Among 9 crystals that contain oxygen, we search for one with a band gap of 3.600 eV, within 0.100 eV, calculating each candidate in turn with HSE06 in VASP. A prior relaxation with PBEsol fixes the crystal structures used here. Below, each candidate appears with its known mean atomic mass.

| candidate | mean atomic mass (u) |
|---|---|
| Sc3PO7 (R3m) | 25.3 |
| BaTi2SnO6 (Amm2) | 44.8 |
| BaZr2PbO6 (Pmm2) | 62.3 |
| Ba2AgIO6 (Fm-3m) | 60.5 |
| LaAlO3 (P6_3/mmc) | 42.8 |
| MgTiO3 (R-3) | 24.0 |
| LaAl2BiO6 (P4_2/mcm) | 49.8 |
| Ti2GaCuO6 (R3) | 32.5 |
| Ti3GeO8 (C2) | 28.7 |

Earlier results for crystals that contain oxygen show that those with a higher mean atomic mass mostly have a smaller band gap. This trend guides the choice of candidates.

For Ti2GaCuO6, the first candidate, the calculation returns 2.108 eV.

Too low. We turn to MgTiO3, whose mean atomic mass is lower at 24.0 u, and obtain 5.299 eV.

On a straight line, the target sits at a mean atomic mass around 28.5 u. We pick Ti3GeO8, whose mean atomic mass of 28.7 u comes closest, and obtain 5.188 eV.

The search rule and the data collected over three runs agree on where to look: a mean atomic mass between 28.7 u and 32.5 u. The list of untried candidates, however, holds nothing in that interval, and the search ends there. Of all the crystals tested, Ti2GaCuO6 comes closest, with 2.108 eV.